At which biaxial strain in the (0001) plane does the volume per atom of ZnHgS2 (P3m1) come to 21.47 Å³, within 0.05 Å³? Calculations with LDA in SIESTA 5.4.2 answer this. Only the settings -3.6, -2.4, -1.2 and 0 % are available for this search.

The initial setting is 0 %, and the result is 21.74 Å³. The current value is too high. It is known that stretching a crystal usually gives it more volume. This points the search to -2.4 %, and the run there gives 21.13 Å³. A linear estimate from the last two runs puts the target near -1.1 %. The run at -1.2 %, the closest setting available, gives 21.44 Å³. With this result inside the tolerance, the search concludes after three runs.